At which biaxial strain in the (111) plane does the in-plane stress of C (diamond) reach 9.9 GPa, within 2.0 GPa? Calculations with AIREBO in LAMMPS 22 Jul 2025 answer this. Only the values -1.5, -0.75, +0.75 and +1.5 % can be sampled in the calculations.

The starting point is -1.5 %. It gives -23.2 GPa. The value so far is too low. We know that more stretching needs more tensile stress. The next run therefore used -0.75 %. It gave -11.1 GPa. A straight line through the last two runs reaches the target at about +0.55 %. The nearest available setting is +0.75 %, which gives 10.1 GPa. This meets the target of 9.9 GPa within the tolerance. The search ends.